### Protocol: setting the minimum direct gap of GaS (P6_3/mmc) through the biaxial strain in the (0001) plane

For GaS (P6_3/mmc), the biaxial strain in the (0001) plane is to be found at which the minimum direct gap comes to 1.2 eV ± 0.1 eV. Each setting is calculated with PBE+D3(BJ) in GPAW 26.7.0. The possible settings for a run are limited to -1.5, 0, +1.5 and +3 %, so the answer has to be found among these values.

At 0 %, the starting point, the calculation gives 1.6 eV. The value lies above the target, and a single point does not tell the direction, so we try -1.5 % next and obtain 2.0 eV.

From the last two results a linear estimate of +1.5 % follows. The nearest available setting to this is +1.5 %, which gives 1.2 eV. The result lies close enough to the target of 1.2 eV, and the search stops after three runs.